## Strain along [110] under uniaxial stress as a means of adjusting the volume per atom of AlNi (CsCl type)

Calculations with EAM in LAMMPS 22 Jul 2025 were used to find the strain along [110] under uniaxial stress at which AlNi (CsCl type) has a volume per atom of 11.328 Å³, within 0.008 Å³. Only the settings -2, -1, 0, +1 and +2 % can be computed.

The initial run at +2 % resulted in 11.453 Å³.

So far the result is too high. It is known that stretching a crystal usually gives it more volume. The search therefore moves to 0 %. There the value is 11.357 Å³.

A linear estimate from the last two runs places the target near −0.6 %. We used the nearest available setting, −1 %, and obtained 11.324 Å³.

The target of 11.328 Å³ was met at −1 %, with 11.324 Å³, after three runs.